Tuning the density of WMo (Ama2) through the strain along [010] under uniaxial stress

We want to find the strain along [010] under uniaxial stress at which the density of WMo (Ama2) reaches 13.97 g/cm³, within 0.01 g/cm³. To answer this, we run EAM calculations in LAMMPS 22 Jul 2025. The settings open to us are limited to -1.2, 0, +1.2 and +2.4 %, so only these can be considered.

At 0 %, the first calculation yields 14.03 g/cm³.

We know that stretching a crystal usually lowers its density. With the current value too high, this points to +1.2 % as the next setting, and the run there gives 13.97 g/cm³.

The result is within the tolerance of the target value, so no further runs are needed. In total the search took two runs.